Take 12 crystals that contain cadmium. We're looking for an effective hole mass of 0.302 mₑ, to within 0.010 mₑ. We compute one candidate at a time, with PBEsol+D3(BJ) in GPAW 26.7.0. The structures weren't relaxed with the same method. That was done beforehand with r2SCAN.

First, the minimum direct gap of each candidate. These come from earlier calculations.

| candidate | minimum direct gap (eV) |
|---|---|
| Zn2CdTe3 (Cmc2_1) | 0.9 |
| BeCd5Se3S3 (P3m1) | 0.6 |
| NaCdBO3 (C2/c) | 2.1 |
| MgZn2CdS4 (P3m1) | 1.5 |
| ZnCd5Se3S3 (P3m1) | 0.6 |
| ZnCd5SeS5 (P31m) | 1.0 |
| MgCd5SeS5 (P31m) | 1.2 |
| ZnCd3Se4 (Pm) | 0.5 |
| MgCdSe2 (P3m1) | 1.2 |
| ZnCdSeS (P3m1) | 0.7 |
| BeCd4Se5 (I-4) | 0.9 |
| MgCd5Se3S3 (P3m1) | 0.8 |

In crystals that contain cadmium, earlier results link the two. A larger minimum direct gap mostly means a larger effective hole mass. We let that steer the choice.

1. Let's begin with NaCdBO3. We get 1.569 mₑ.
2. The value is too high, so we move to a smaller minimum direct gap. We take ZnCd5Se3S3 (0.6 eV) and get 0.217 mₑ.
3. A linear estimate from the last two results says: minimum direct gap near 0.7 eV. The nearest candidate left is ZnCdSeS, with 0.7 eV. Result: 0.289 mₑ.
4. That's below the target. We go for a larger minimum direct gap: MgCd5Se3S3, with 0.8 eV. Result: 0.279 mₑ.
5. The result for MgCd5Se3S3 moved away from the target. That goes against the rule of thumb. So the minimum direct gap isn't all that counts. We keep going. Being too low, this led us to a candidate with a larger minimum direct gap, namely Zn2CdTe3 (0.9 eV), for which the calculation gives 0.194 mₑ.
6. With Zn2CdTe3 we drifted away from the target. So there's more to it than the minimum direct gap. Let's continue. To bring the value up, we pick ZnCd5SeS5, whose minimum direct gap of 1.0 eV is larger. This yields 0.305 mₑ.

That matches 0.302 mₑ. This is the one. It took six runs.